Searching crystals with the zinc-blende structure for a chosen minimum direct gap

Here we have 8 crystals with the zinc-blende structure. We want one whose minimum direct gap is 4.20 eV, give or take 0.20 eV. The runs use G0W0@LDA in ABINIT 10.8.3, one candidate at a time. The atomic positions and cells had been relaxed with PBEsol before these runs. For each candidate we already know the mean atomic mass:

| candidate | mean atomic mass (u) |
|---|---|
| BeTe | 68.3 |
| MgO | 20.2 |
| BeSe | 44.0 |
| CdS | 72.2 |
| AlAs | 51.0 |
| BN | 12.4 |
| SiSn | 73.4 |
| ScN | 29.5 |

We choose the next candidate with a rule from earlier results. For crystals with the zinc-blende structure, the minimum direct gap is mostly smaller when the mean atomic mass is higher.

The first candidate is CdS. Its minimum direct gap comes out as 2.13 eV. The result is too low. A crystal with a lower mean atomic mass should help. We choose AlAs, at 51.0 u, and get 2.55 eV. The value is below the target. Next comes BeSe, whose mean atomic mass is lower at 44.0 u. The result is 5.59 eV. This search finds no crystal. The results so far suggest a mean atomic mass between 44.0 u and 51.0 u. The rule of the search suggests the same. But no candidate left to try lies in that range. Of all results, BeSe came closest, at 5.59 eV.